We wish to know the pressure at which the minimum direct gap of ScNiSb (half-Heusler) comes to 1.466 eV, give or take 0.009 eV. Calculations with PBEsol, carried out in SIESTA, will settle the question. It should be borne in mind that the computations are limited to 0, 2.5, 5, 7.5 and 10 GPa.

We begin at 10 GPa and obtain 1.518 eV. The opening run, at an extreme setting, gave too high a value. That leaves settings on a single side. Next is 5 GPa, with a result of 1.422 eV. The straight line through the last pair of points crosses the target at about 7.3 GPa, so the next run is at 7.5 GPa, the nearest setting. It yields 1.462 eV. The value is now close enough to 1.466 eV, and no further runs are needed.